This page records a search for the pressure that brings the band gap of NbNO (I4_1md) to 1.097 eV (tolerance 0.006 eV), using PBE in VASP. Runs are possible at 0, 4, 8 and 16 GPa and at no other settings.

I began with 0 GPa and got 1.140 eV.
Since the starting setting was already an extreme one and the result was too high, I could only move in one direction. The next run, with 4 GPa, gives 1.110 eV.
That step went the right way but not far enough, so I went further, to 8 GPa. It gives 1.078 eV.
The search ends without a match. The target of 1.097 eV lies between the results for 4 GPa and 8 GPa, which are neighbouring settings, but neither is within the tolerance. The closest is 4 GPa, with 1.110 eV. A straight line between the two results reaches the target at about 5.6 GPa.